Calculations with PBE in CP2K were run to find the thickness of a film with (0001) faces that brought the minimum direct gap of Sr3GaN3 (P6_3/m) to 0.848 eV within 0.002 eV. Structural relaxation had been done separately, with PBEsol. The available runs covered 5.4, 8.1, 10.7 and 13.4 Å, and nothing in between or beyond.

A first calculation at 5.4 Å returned 0.939 eV. The initial setting was at one end of the range, and the result was too high. All remaining candidates lay on one side of it. The next run used 8.1 Å and gave 0.878 eV. The result moved toward the target without reaching it. The search continued to 10.7 Å, which gave 0.847 eV. The tolerance was met, and the search ended here.

The runs described above are listed below in the order in which they were carried out.

```
thickness (Å)  minimum direct gap (eV)
5.4                              0.939
8.1                              0.878
10.7                             0.847
```